Question: which pressure brings the change in volume per atom of ZrRu (CsCl type) to −1.904 %, within 0.100 %? Method: PBEsol in the unnamed plane-wave code. Calculations can be run at 2, 4, 6 and 8 GPa and at no other settings.

Starting at 6 GPa gives a value of −2.811 %.

Too low. A single run cannot show the direction, so 2 GPa is tried next. It gives −0.981 %.

A straight line through the last two runs reaches the target at about 4.0 GPa. The nearest available setting is 4 GPa. It gives −1.918 %.

The result meets the target within the tolerance. No further runs are needed.

The following table collects the runs discussed above, from first to last.

| pressure (GPa) | change in volume (%) |
|---|---|
| 6 | −2.811 |
| 2 | −0.981 |
| 4 | −1.918 |